Using r2SCAN in VASP 6.6.1, we look for the biaxial strain in the (0001) plane that brings the in-plane stress of WC (P6_3mc) to -5.24 GPa, allowing a tolerance of 0.40 GPa. It should be kept in mind that the calculations were restricted to -2, -1, +1 and +2 %.

The search opens with a run at +2 %, which gives 3.12 GPa. The current value is too high, and the physics offers a clear guide here: more stretching needs more tensile stress. Following this, the search turns to -1 %, where the value is -2.27 GPa. The last two runs, joined by a straight line, point to roughly -2.7 %. At -2 %, the closest setting available, the value is -4.96 GPa. That result is close enough to the target, so no further runs are needed. In total the search took three runs.